**Finding the biaxial strain in the (001) plane that gives Al2GaAs2P (Cm) the mean nearest-neighbour distance we want**

At which biaxial strain in the (001) plane does Al2GaAs2P (Cm) reach a mean nearest-neighbour distance of 2.374 Å, within 0.001 Å? I worked this out with PBEsol calculations in Quantum ESPRESSO. Runs are possible at -2.25, -1.5, -0.75 and 0 % and at no setting in between.

The first run, at −1.5 %, gave 2.382 Å. With the current value too high, and given that stretching a crystal usually moves its atoms apart, the sensible next step was −2.25 %. It produced 2.374 Å. With that, the target of 2.374 Å is met within the tolerance, and the search is done.